The question is at which pressure the volume per atom of CoNiMo2P2 (P-62m) reaches 12.03 Å³, within 0.02 Å³. Calculations with SevenNet-l3i5 in SevenNet are used to answer it. It should be recorded that runs were possible at 0, 1.5, 3, 4.5 and 6 GPa and at no other settings.

A first calculation was made at 0 GPa. It gave 12.33 Å³. Since the value so far is too high and pressure lowers the volume per atom, the search continued with 3 GPa. This run gave 12.17 Å³. A linear estimate from the last two results places the target near 5.6 GPa. The run at 6 GPa, the closest setting available, gave 12.02 Å³. This result falls within the accepted tolerance around the target of 12.03 Å³. No further setting was tested.